We search 12 gallium-doped crystals that contain sulfur for one with a substitution energy of 0.848 eV. A deviation of up to 0.200 eV is accepted. Each candidate is calculated in turn with PBE+D3(BJ) in VASP. The table below gives the change in volume per atom for each candidate. These values come from earlier calculations.

| candidate | crystal structure | defect | change in volume (%) |
|---|---|---|---|
| TiVS4 | P-3m1 | Ga-doped, −2.4% biaxial strain in the (0001) plane, cell of 24 atoms | 0.766 |
| Sn2SeS3 | P3m1 | Ga-doped, +1% biaxial strain in the (0001) plane, cell of 24 atoms | -4.071 |
| PtSnSe2S2 | Pm | Ga-doped, cell of 24 atoms | -3.970 |
| TiSnTe2S2 | P3m1 | Ga-doped, cell of 24 atoms | -1.295 |
| NbWTeS3 | P3m1 | Ga-doped, cell of 24 atoms | 2.597 |
| Li2AlInS4 | I-4 | Ga-doped, cell of 32 atoms | -1.651 |
| TiSnS4 | P3m1 | Ga-doped, cell of 24 atoms | -4.100 |
| VWS4 | P-6m2 | Ga-doped, cell of 24 atoms | 2.296 |
| TiMoTe2S2 | P3m1 | Ga-doped, cell of 24 atoms | 2.413 |
| SnS2 | CdI2 type | Ga-doped, cell of 27 atoms | -3.827 |
| In4Se3S | P3m1 | Ga-doped, cell of 32 atoms | -1.083 |
| WMo3S8 | P-6m2 | Ga-doped, cell of 48 atoms | 0.791 |

Earlier results for gallium-doped crystals that contain sulfur help here. In them, change in volume per atom and substitution energy mostly increase together. The choice of candidate follows from this.

The search begins with Ga-doped WMo3S8, which gives 4.670 eV.

The value lies above the target. So the next candidate should have a smaller change in volume per atom. We take Ga-doped TiSnS4, whose change in volume per atom is -4.100 %. The result is 0.471 eV.

A straight line through the last two results puts the target at a change in volume per atom of about -3.661 %. Among the remaining candidates, Ga-doped SnS2 comes nearest, at -3.827 %. It gives 0.820 eV.

This value is close enough to 0.848 eV. The search is complete after three runs.